The question is which of 9 crystals that contain hafnium has a formation energy of -0.665 eV/atom, within 0.100 eV/atom. The formation energy is calculated for one candidate at a time with PBE in VASP.

Values of mean atomic mass are known in advance for all candidates and are shown below.

```
candidate     structure  mean atomic mass (u)
Hf5CrSb9           P4/n                 136.0
Zr7HfN8          I4/mmm                  58.1
HfTiSi2O8         I-4m2                  34.2
HfSiGe3SnN8          Pm                  46.8
Hf2TiVO8             Pm                  48.6
Hf2Ti2Mn2Si5       Ibam                  63.9
ZrHfCu6B           P4mm                  73.5
Hf3Al2W3C4        P-3m1                  99.1
HfTiV2O8             Pm                  38.0
```

Since earlier results for crystals that contain hafnium show that a higher formation energy is mostly found together with a higher mean atomic mass, the candidates were chosen accordingly. For ZrHfCu6B, taken as the first candidate, -0.007 eV/atom is obtained. Too high a value is obtained, so the search moves to a lower mean atomic mass. Hf2Ti2Mn2Si5, at 63.9 u, gives -0.595 eV/atom. The result lies within tolerance, so this is the crystal being searched for.